Searching crystals of two elements for a target electronic permittivity

Which of 12 crystals of two elements has an electronic permittivity of 6.68, to within 0.10? The electronic permittivity is calculated for one candidate at a time, with r2SCAN in the unnamed plane-wave code.

The table below lists the band gap of every candidate, taken from earlier calculations.

```
candidate  structure  band gap (eV)
ZnS           P6_3mc           2.72
SiO2          rutile           6.51
GaSe            Pnnm           1.51
SiSe2         C222_1           2.29
Y2S3           P-3m1           2.17
ZnSe        P4_2/mnm           2.01
BeO         wurtzite           8.55
MgSe       rock salt           2.48
CO2           P2_1/c           7.08
MgS        NiAs type           4.07
SrCl2         rutile           5.96
AlS             Pnnm           2.12
```

Among crystals of two elements, a larger band gap has mostly gone with a lower electronic permittivity in earlier results. This helps us decide which candidate to try.

First, CO2 is calculated, giving an electronic permittivity of 3.28. Too low. A smaller band gap should help, so AlS is next, with a band gap of 2.12 eV. It gives 5.29. This is too low, so the next candidate should have a smaller band gap: GaSe, with 1.51 eV. It gives 7.54. A straight line through the last two results puts the target at a band gap of about 1.74 eV. Of the remaining candidates, ZnSe comes nearest (2.01 eV), and it gives 6.03. After four runs, the search stops without a match. Judging by the results so far and the rule that guided the search, the crystal we want should have a band gap between 1.51 eV and 2.01 eV, but none of the untried candidates falls in that range. The closest result was that of ZnSe, at 6.03.